## Dependence of the density of HfTiGe2 (Cmmm) on strain along [010] under uniaxial stress, with a search for a set value

The question addressed here is at which strain along [010] under uniaxial stress the density of HfTiGe2 (Cmmm) equals 8.679 g/cm³ to within 0.010 g/cm³. Calculations with PBE in VASP 6.6.1 are used to answer it. The available runs are restricted to the settings -1.5, 0, +1.5 and +3 %.

The search starts at -1.5 %, where the result is 8.827 g/cm³. It is known that stretching a crystal usually lowers its density. With the present value too high, the appropriate next setting is 0 %, and it gives 8.753 g/cm³. A linear estimate from the last two runs places the target near +1.5 %. The closest setting available, +1.5 %, yields 8.679 g/cm³. The result agrees with the target of 8.679 g/cm³ within the tolerance, so no further run is needed.